# Locating a wanted minimum optical phonon frequency among crystals of space group P2_1/m

Among 11 crystals of space group P2_1/m, which one has a minimum optical phonon frequency of 92.1 cm⁻¹ to within 4.0 cm⁻¹? I find out by calculating candidates one by one with PET-OMAD-S, in UPET 0.3.1. The following table collects the bulk moduli of the candidates, taken from earlier calculations.

| candidate | bulk modulus (GPa) |
|---|---|
| Si2SnN4 | 187.63 |
| Ta3VC4 | 293.01 |
| InBiS2 | 42.80 |
| In6Te7 | 32.13 |
| Si2CN4 | 261.36 |
| In6Se7 | 37.46 |
| Hf3CN2 | 251.60 |
| TaNb | 160.79 |
| CuAg2Sn | 100.13 |
| Nb4CN | 203.98 |
| ScGaInN3 | 196.08 |

Earlier results for crystals of space group P2_1/m show that those with a higher bulk modulus mostly have a higher minimum optical phonon frequency, and I use this to guide the choice.

The first candidate is In6Te7, and its minimum optical phonon frequency comes out as 18.8 cm⁻¹. Too low. I therefore pick Nb4CN, whose bulk modulus is higher at 203.98 GPa, and obtain 98.8 cm⁻¹. Drawing a straight line through the two latest results, I expect the target at a bulk modulus of roughly 189.59 GPa. Among those left, Si2SnN4, at 187.63 GPa, is nearest, and I obtain 92.5 cm⁻¹. The search is complete after three runs, since this is the crystal sought.